Out of 10 crystals that contain gallium, one with an effective electron mass of 0.70 mₑ is wanted, within 0.01 mₑ. The effective electron mass of each candidate is calculated separately, with PBE+D3 in VASP. The following table gives the minimum direct gap of the candidates, based on earlier calculations.

| candidate | minimum direct gap (eV) |
|---|---|
| SrLaGaO4 (I4mm) | 3.58 |
| Ga4AsP3 (Amm2) | 1.23 |
| Ga4TeSeS2 (P3m1) | 0.38 |
| Al3Ga2InP6 (P31m) | 1.65 |
| AlGa3O6 (R3) | 3.33 |
| Ga3InSe4 (P3m1) | 0.52 |
| GaInCu2O4 (P-3m1) | 0.90 |
| Ga4TeSe2S (P3m1) | 0.60 |
| Ga3InS4 (P3m1) | 1.22 |
| Ga4Te3Se (P3m1) | 0.32 |

In earlier results for crystals that contain gallium, the minimum direct gap and the effective electron mass mostly rise together, so that a larger minimum direct gap tends to mean a larger effective electron mass. The candidates are picked with this in mind.

First, Ga4AsP3 is calculated, giving 0.12 mₑ. The result is below the target. We therefore move to a crystal with a larger minimum direct gap, namely SrLaGaO4 (3.58 eV), which gives 0.70 mₑ. The result lies within the tolerance, which makes this the crystal the search set out to find.